Calculations with LAK in VASP are made one candidate at a time, to find which of 9 crystals that contain tin has a minimum direct gap of 0.809 eV, within 0.100 eV. Structural relaxation was done beforehand, with r2SCAN. Already on hand for all candidates is the mean atomic mass, given below.

| candidate | mean atomic mass (u) |
|---|---|
| ZrSnPb2Se6 (Cm) | 110 |
| SnH5CI3N2 (Amm2) | 45 |
| Cu2ZnSnSe4 (I-4) | 78 |
| ScTaSn2O6 (P4/mmm) | 56 |
| GeSnO4 (P321) | 43 |
| ZrSn2Pb3O9 (Cm) | 73 |
| SnPbTe2 (P4/mmm) | 145 |
| Si3Ge2Sn (Imm2) | 58 |
| ZnSn4S5 (I4/mmm) | 70 |

Among crystals that contain tin, a higher mean atomic mass has mostly gone together with a smaller minimum direct gap in earlier results, and that pattern guides the search. First up is ZrSn2Pb3O9, with a result of 3.757 eV. Since the value is above the target, SnPbTe2 follows, its mean atomic mass of 145 u being higher. It returns 0.220 eV. Since the value is below the target, ZrSnPb2Se6 follows, its mean atomic mass of 110 u being lower. It returns 1.419 eV. In the end, no crystal turned up. Between 110 u and 145 u is where the mean atomic mass of the sought crystal ought to fall, according to both the rule behind the search and the values obtained so far, but every candidate not yet tried lies outside that band. The best near miss was SnPbTe2, at 0.220 eV.